Finding the share of Te replaced by S that gives ZrTe (WC type) the wanted volume per atom

This search concerns ZrTe (WC type). We want the share of Te replaced by S at which its volume per atom is 23.493 Å³, within 0.400 Å³. All runs use PET-MAD-S 1.6 in UPET 0.3.1. Pick the setting from this list: 0, 33.3, 66.7 and 100 %. Other values cannot be run.

We start at 33.3 %. The result is 22.230 Å³. The value is too low. We do not yet know the direction. A second run at 100 % gives 18.108 Å³.

We draw a straight line through the last two results. It meets the target at about 13 %. We run at 0 %, the closest setting we have, and get 24.387 Å³. The target 23.493 Å³ lies between the results for 0 % and 33.3 %. These two settings are neighbours. Neither result is within the tolerance. The closest is 0 %, with 24.387 Å³. A straight line between the two results reaches the target at about 14 %.